Band gap of Sc3In2N5 (I4/mmm) as a function of biaxial strain in the (001) plane

This search finds the biaxial strain in the (001) plane that brings the band gap of Sc3In2N5 (I4/mmm) to 1.936 eV, with a tolerance of 0.009 eV. All runs were done with PBE0 in VASP. The structures used here were first relaxed with PBEsol. The tabulated values were then calculated on those fixed structures. Only the settings -3, -2, -1 and 0 % can be used here, so any value in between has to be judged from these runs.

At 0 %, the result is 2.062 eV. Starting from an extreme setting, the first result was too high. Settings on that side are exhausted by definition, so we move inward to -1 %. The result there is 2.014 eV. A straight line through the last two runs reaches the target at about -2.6 %. The nearest available setting is -3 %, which gives 1.916 eV. The target is bracketed by -3 % and -1 %. A run at -2 %, in between, gives 1.963 eV. The search ends without a match. Settings -3 % and -2 % are adjacent and bracket the target of 1.936 eV, yet both miss the tolerance. Of the two, -3 % comes closest with 1.916 eV. Interpolating linearly between them puts the target at roughly -2.6 %.